Hf5NbCN5 (P3m1): finding the pressure that gives the wanted mean nearest-neighbour distance

This page records a search for the pressure that brings the mean nearest-neighbour distance of Hf5NbCN5 (P3m1) to 2.2494 Å (tolerance 0.0020 Å), using PBE in Quantum ESPRESSO. Runs are possible at 0, 4, 8 and 16 GPa and at no other settings.

I began with 0 GPa and got 2.2606 Å. The result so far is too high. Since pressure usually brings the atoms closer together, I moved to 8 GPa, which gives 2.2405 Å. A straight line through the last two runs reaches the target at about 4.5 GPa. The nearest setting available is 4 GPa, which gives 2.2502 Å. The target of 2.2494 Å is met within the tolerance, and the search stops.